Using PBE+D3(BJ) in VASP 6.6.1, the density of 11 crystals of space group Pm-3m is calculated one candidate at a time until one lies within 0.2 g/cm³ of 2.7 g/cm³.

Each candidate's mean atomic mass is known beforehand and is given here.

| candidate | mean atomic mass (u) |
|---|---|
| K | 39.10 |
| Na3TeH | 39.52 |
| Br | 79.90 |
| B | 10.81 |
| Na3HSe | 29.79 |
| Ti3AlC | 36.52 |
| Mo | 95.95 |
| Si | 28.09 |
| Li | 6.94 |
| Ca | 40.08 |
| As | 74.92 |

Since earlier results for crystals of space group Pm-3m mostly pair a higher mean atomic mass with a higher density, the candidates are chosen accordingly.

A first calculation for Na3TeH gives 3.3 g/cm³. This lies above the target. With its lower mean atomic mass of 36.52 u, Ti3AlC is calculated next and gives 4.3 g/cm³. Against the rule of thumb, the value for Ti3AlC departs from the target. The mean atomic mass is therefore only a partial guide, and the search continues. Being above the target, this calls for a lower mean atomic mass. B, at 10.81 u, gives 2.7 g/cm³. The crystal matches the target value 2.7 g/cm³ within the tolerance, which ends the search.